# Selecting a crystal with a target formation energy from crystals that contain yttrium

We searched 11 crystals that contain yttrium for a crystal whose formation energy equals -0.8181 eV/atom to within 0.0900 eV/atom, calculating one candidate at a time with PBEsol in VASP. Values of the volume per atom from earlier calculations are given for all candidates in the table that follows.

| candidate | structure | volume per atom (Å³) |
|---|---|---|
| RbYCdN2 | P222 | 24.096 |
| YFeO3 | R-3c | 10.411 |
| KYTi2O6 | I-42m | 11.293 |
| YAgF4 | R-3m | 14.358 |
| YInB2N4 | P2/m | 13.124 |
| Y4Mg2Ge3Sb | Amm2 | 22.565 |
| YHfN2 | R-3m | 12.570 |
| YSc2AlN4 | Fmmm | 11.435 |
| Y3Sc4InN8 | Pmmm | 12.612 |
| La2YAg3O6 | C2/m | 17.961 |
| YSc2InO6 | R32 | 12.286 |

Earlier results for crystals that contain yttrium showed that those with a larger volume per atom mostly had a higher formation energy. This guided the choice of candidates.

The search began with YHfN2, which gave -1.9977 eV/atom. The result was too low, so a crystal with a larger volume per atom was chosen next: La2YAg3O6, with a volume per atom of 17.961 Å³. It gave -2.2662 eV/atom. For La2YAg3O6, the value moved away from the target in spite of the rule of thumb. Other factors besides the volume per atom evidently played a role, and further candidates were calculated. Since the value fell short of the target, the next candidate had a larger volume per atom. This was RbYCdN2 (24.096 Å³), which gave -0.2892 eV/atom. The straight line through the previous two results reached the target at a volume per atom of about 22.455 Å³. Among those left, Y4Mg2Ge3Sb was nearest, at 22.565 Å³, and its result was -0.8350 eV/atom. The calculation for Y4Mg2Ge3Sb gave -0.8350 eV/atom, which met the target of -0.8181 eV/atom.